# Selection of a crystal with a given minimum direct gap from a set of crystals of two elements

Which of 12 crystals of two elements has a minimum direct gap of 5.5 eV, to within 0.2 eV, is determined by calculating one candidate after another with r2SCAN+D3(BJ) in VASP 6.6.1. The geometries were not relaxed in these calculations but had been optimized earlier with PBEsol.

The following table gives the known mean atomic mass of each candidate.

| candidate | structure | mean atomic mass (u) |
|---|---|---|
| SiO2 | P4_32_12 | 20.03 |
| SiO2 | P6_222 | 20.03 |
| InAs | wurtzite | 94.87 |
| SiO2 | Fddd | 20.03 |
| BiF3 | Pnma | 66.49 |
| SiO2 | P4_12_12 | 20.03 |
| SiO2 | P3_221 | 20.03 |
| ZnS | zinc blende | 48.72 |
| ZnTe | wurtzite | 96.49 |
| Ag2O | Pn-3m | 77.25 |
| CaCl2 | fluorite | 36.99 |
| CdTe | P6_3mc | 120.00 |

Among crystals of two elements, earlier results indicate that the minimum direct gap is mostly smaller where the mean atomic mass is higher. This trend was used in selecting candidates.

1. The search is started with SiO2 (P4_32_12), which gives 6.2 eV.
2. This result is too high, so a crystal with a higher mean atomic mass is taken next: CaCl2, with a mean atomic mass of 36.99 u. It gives 5.4 eV.

This is within the tolerance of the target, 5.5 eV, and this crystal is therefore identified as the one sought. The search ended after two runs.